For Si5GeN8 (I-4), we look for the biaxial strain in the (100) plane at which the minimum direct gap equals 3.63 eV within 0.02 eV. Each run uses GFN1-xTB in tblite. The setting must come from the list 0, +0.75, +1.5 and +2.25 %, as these are the only values at which a run is possible.

The search opens with a run at 0 %. It yields 3.90 eV.

An extreme setting starts the search, and its result exceeds the target. This leaves candidates on one side only. Among them, +0.75 % comes next and gives 3.77 eV.

A straight line through the two latest runs meets the target near +1.56 %. The closest setting on offer is +1.5 %. It returns 3.64 eV.

This meets the target 3.63 eV within the tolerance and ends the search after three runs.